Which pressure gives BaCl2 (fluorite) the lattice parameter a we want?

I want the lattice parameter a of BaCl2 (fluorite) to come to 6.92 Å, within 0.02 Å, and I search for the pressure that achieves this with PBEsol calculations in GPAW. Keep in mind that the calculations cover just 0, 2, 4 and 6 GPa. Values in between were not computed.

At 0 GPa, the first result is 7.24 Å. The value so far is too high. Since pressure usually shortens the lattice parameters, I know which side to search on, and I try 2 GPa next. It gives 7.12 Å.

I fit a straight line to the last two runs and read off about 5.3 GPa. The run at 6 GPa, the nearest available setting, gives 6.93 Å. With 6.93 Å at 6 GPa, I have reached 6.92 Å within the tolerance, after three runs.